**Screening crystals of two elements for a chosen minimum direct gap**

Among 9 crystals of two elements, find one with a minimum direct gap of 5.7 eV (tolerance 0.1 eV). Calculations: r2SCAN0 in VASP, one candidate per run. Relaxation was done separately, with PBEsol.

Known mean atomic mass of each candidate:

| candidate | structure | mean atomic mass (u) |
|---|---|---|
| SiGe5 | Imm2 | 65 |
| GeO2 | P4_2/mnm | 35 |
| SnC | zinc blende | 65 |
| AlSb | wurtzite | 74 |
| GaN | wurtzite | 42 |
| Mg3P2 | P-3m1 | 27 |
| WS3 | P2_1/c | 70 |
| ZrO2 | P4_2/nmc | 41 |
| CdF2 | P3_121 | 50 |

The choice uses a trend from earlier results for crystals of two elements: where the mean atomic mass is higher, the minimum direct gap is mostly smaller.

First candidate WS3, result 2.4 eV. Too low. A lower mean atomic mass should help, so the next candidate is ZrO2, with a mean atomic mass of 41 u. It gives 7.0 eV. A straight line through the last two results puts the target at a mean atomic mass of about 49 u. Closest among those left is CdF2 (50 u), which gives 5.6 eV. It matches 5.7 eV, which ends the search after three runs.